# Matching a wanted longitudinal speed of sound within crystals of four elements

The task: find, among 9 crystals of four elements, a crystal whose longitudinal speed of sound is 7.940 km/s within 0.200 km/s. We run PET-OMat-S+D3(BJ) in UPET 0.3.1, one candidate at a time. We already have the mean atomic mass of each candidate, shown below.

| candidate | structure | mean atomic mass (u) |
|---|---|---|
| Cs2GePbI6 | Fm-3m | 130.7 |
| Co2SbAsS2 | P2_1 | 63.1 |
| CsSrI2Cl | Pm | 102.0 |
| LiMg6InO8 | P4/mmm | 24.7 |
| Al2GaInN4 | P4/mmm | 36.8 |
| Al4GaSb4As | Cm | 74.0 |
| Al2Ga9InN12 | P31m | 40.2 |
| K8SnPbI12 | P2/m | 98.2 |
| Ga5SbAsP3 | P1 | 63.8 |

For crystals of four elements, earlier results point to a pattern: when the mean atomic mass is higher, the longitudinal speed of sound is mostly lower. We choose candidates with that in mind. The first calculation, for Cs2GePbI6, gives a longitudinal speed of sound of 2.616 km/s. That is too low, so the next pick has a lower mean atomic mass: Co2SbAsS2, at 63.1 u. It gives 6.079 km/s. Drawing a line through the last two points, the target sits near a mean atomic mass of 26.8 u. LiMg6InO8 comes closest with 24.7 u and gives 8.357 km/s. A straight line through the last two results puts the target at a mean atomic mass of about 31.7 u. The nearest remaining candidate is Al2GaInN4, at 36.8 u, and it gives 7.868 km/s. That is close enough to 7.940 km/s. This crystal is the answer, and the search took four runs.